Screening crystals that contain aluminium for a chosen elastic constant C11

In this example we search 9 crystals that contain aluminium for an elastic constant C11 of 378.29 GPa, allowing 8.00 GPa, and we calculate the elastic constant C11 of one candidate at a time with PBEsol in the unnamed code.

From earlier calculations we already know the formation energy of each candidate, as listed in the following table.

```
candidate              formation energy (eV/atom)
GaAlSb2 (P3m1)                              −0.11
TiAl2Ru3 (P4/mmm)                           −0.70
AlNiRu (P3m1)                               −0.16
Ti2Al2Cu2PtRh (P-4m2)                       −0.68
Al2CuPt (P4/mmm)                            −0.61
AlFe6Ge2 (P-62m)                            −0.10
AlGa2InO6 (P-3m1)                           −2.04
TiAl2Ag (I-4m2)                             −0.19
Sc2AlIn2N5 (R-3m)                           −0.95
```

Within crystals that contain aluminium, earlier results show that a lower elastic constant C11 is mostly found together with a higher formation energy, and we let this guide the choice. The search opens with Ti2Al2Cu2PtRh, whose calculated elastic constant C11 is 276.18 GPa. To raise the result, a candidate with a lower formation energy is selected: Sc2AlIn2N5 (−0.95 eV/atom), giving 387.76 GPa. The straight line through the two most recent results reaches the target at a formation energy of about −0.93 eV/atom. Choosing the nearest remaining crystal, TiAl2Ru3 with −0.70 eV/atom, we find 373.64 GPa. This crystal thus meets the target of 378.29 GPa within the tolerance, and the search is complete after three runs.